# Target electronic permittivity: a search among crystals that contain fluorine

This workflow searches 16 crystals that contain fluorine for an electronic permittivity of 2.690, accepting results within 0.100. Each candidate is calculated in turn with r2SCAN in the unnamed plane-wave code. Earlier calculations give the following values of minimum direct gap for the candidates.

| candidate | minimum direct gap (eV) |
|---|---|
| CaF2 (fluorite) | 8.3 |
| RbCdF3 (cubic perovskite) | 5.6 |
| RbAsF6 (R-3) | 6.6 |
| RbF (rock salt) | 6.5 |
| Cs2PtCl3F3 (Fmm2) | 2.4 |
| ThCs2F6 (P-62m) | 7.1 |
| BaF2 (fluorite) | 7.5 |
| BaSrCu2S2F2 (P4mm) | 2.0 |
| Mg4ClF7 (Pm) | 5.1 |
| SrF2 (fluorite) | 7.7 |
| K2HF (P4/mmm) | 4.5 |
| Sr2Cu2SeSF2 (P4mm) | 1.9 |
| CdF2 (fluorite) | 4.3 |
| MgF2 (fluorite) | 8.0 |
| Sr2CdSe2F2 (P-4m2) | 2.4 |
| CaLiF3 (cubic perovskite) | 7.5 |

For crystals that contain fluorine, earlier calculations indicate that a lower electronic permittivity mostly accompanies a larger minimum direct gap. The candidates are ranked accordingly.

We begin with BaSrCu2S2F2, which gives 5.008.

Since the value is too high, ThCs2F6 is tried next because of its larger minimum direct gap of 7.1 eV. Its result is 2.413.

From the last two results, a linear estimate places the target at about 6.6 eV in minimum direct gap. Among those left, RbAsF6 is nearest, with 6.6 eV, and returns 1.969.

The rule of thumb fails for RbAsF6, whose result lies further from the target. The minimum direct gap alone does not decide the outcome, and the search carries on. Since the value is too low, Mg4ClF7 is tried next because of its smaller minimum direct gap of 5.1 eV. Its result is 1.982.

The last result is short of the target, so the search moves to K2HF, which has a smaller minimum direct gap (4.5 eV). It returns 2.243.

Too low. The next choice is CdF2, whose minimum direct gap of 4.3 eV is smaller, and it yields 2.647.

The value is close enough to 2.690, so this is the crystal required.